A lattice parameter a of 3.90 Å, within 0.01 Å, was sought for Si5Ge2Sn (P3m1) by varying the pressure. All runs were performed with r2SCAN in VASP. The settings available for the runs are limited to 0, 2, 4 and 6 GPa.

A first run was made at 0 GPa and gave 3.97 Å. Because pressure usually shortens the lattice parameters, a value that is too high indicates on which side the next setting should lie. Accordingly, 2 GPa was tried, with a result of 3.93 Å. A straight line through the last two runs reaches the target at about 3.5 GPa. The nearest available setting, 4 GPa, gave 3.90 Å. With this, the target was reached to within the tolerance after three runs in total.